Calculations with BEEF-vdW in VASP 6.6.1 were used to find the strain along [1-100] under uniaxial stress at which the density of MoC (WC type) came to 8.526 g/cm³, to within 0.010 g/cm³. Runs were available for -2, -1, 0, +1 and +2 %, and only for these.

The search began at 0 %, which gave 8.584 g/cm³.

The result up to this point was too high, and stretching a crystal usually lowers its density. The search accordingly moved to +1 %, where the value was 8.533 g/cm³.

The search ended here, since the result was within the tolerance.